Tuning the band gap of Ga2SbAs (P-4m2) by biaxial strain in the (001) plane

At what biaxial strain in the (001) plane does Ga2SbAs (P-4m2) have a band gap of 0.19 eV, within 0.01 eV? r2SCAN runs in the unnamed code are used to find out. At -2.4, -1.2, 0 and +1.2 % a run is possible, and at no other setting.

A first calculation at 0 % returns 0.26 eV. The value exceeds the target. To find the direction, a second run is made at −2.4 %. Result: 0.31 eV. The last step went the wrong way. Next comes +1.2 %, on the other side. It gives 0.19 eV. Here the search ends, since the result is within the tolerance.

Below, each run from the text above appears in sequence.

```
strain (%)  band gap (eV)
0                    0.26
−2.4                 0.31
1.2                  0.19
```